Out of 8 crystals of the WC type we seek one whose maximum atomic spin moment is 2.3 μB to within 0.1 μB, computing the maximum atomic spin moment for one candidate at a time with PBE in GPAW 26.7.0. Before these calculations, the crystal structures had been relaxed with PBEsol. The density of states near the Fermi level of each candidate is known from earlier calculations and is listed in the table below.

```
candidate,DOS within 0.2 eV of the Fermi level (states/eV per atom)
FeCu,0.785
CoAg,1.033
CoRh,1.200
FePd,0.878
HfV,1.385
FePt,0.759
VC,0.912
FeNi,0.912
```

Earlier results for crystals of the WC type show that those with a higher density of states near the Fermi level mostly have a smaller maximum atomic spin moment. This guides the choice of the next candidate. Starting with CoAg, the calculated maximum atomic spin moment is 1.8 μB. Because the last result falls short of the target, VC is taken next for its lower density of states near the Fermi level of 0.912 states/eV per atom. Its result is 0.4 μB. VC takes the value further from the target, not closer, which shows that the density of states near the Fermi level is only part of the picture. The search carries on. Since the value is too low, the next crystal should have a lower density of states near the Fermi level. The choice is FeCu, at 0.785 states/eV per atom, and it yields 2.3 μB. The deviation is within the tolerance. The crystal sought has therefore been found after three runs.